**Screening of crystals that contain zinc for shear modulus**

This memo describes a search among 11 crystals that contain zinc for one with a shear modulus of 33.7 GPa, within 2.0 GPa. Candidates are calculated one by one with PBEsol in VASP 6.6.1.

The table below lists the formation energy of each candidate, as known from earlier calculations.

```
candidate	formation energy (eV/atom)
ZnCdF4 (Cmmm)	-2.21
Cs2ZnS2O6 (R-3m)	-1.63
SrZnPF (P4/nmm)	-1.93
Zn3CdSe2S2 (R3m)	-0.68
ZnCdSn2Sb4 (I-4)	0.00
Zn4TeSe2S (Pmm2)	-0.61
Ba2ZnMoO6 (Fm-3m)	-2.48
Ca3ZnSe4 (Pm-3m)	-1.55
Mg3Zn2O5 (C2/m)	-2.25
Zn4TeS3 (P-43m)	-0.66
ZnHgSe2 (P-4m2)	-0.41
```

For crystals that contain zinc, earlier results indicate that the shear modulus is mostly lower where the formation energy is higher. This trend is used to select the next candidate.

A first calculation, for Mg3Zn2O5, gives 99.3 GPa. Since the result exceeds the target, the next candidate should have a higher formation energy. This is ZnHgSe2 (−0.41 eV/atom), which gives 19.6 GPa. A straight line through the last two results puts the target at a formation energy of about −0.74 eV/atom. Of the remaining candidates, Zn3CdSe2S2 comes nearest (−0.68 eV/atom), and it gives 25.8 GPa. With the result too low, a candidate with a lower formation energy is selected, namely Ca3ZnSe4 at −1.55 eV/atom. It yields 32.3 GPa. The search is therefore complete, with this crystal as the result after four runs.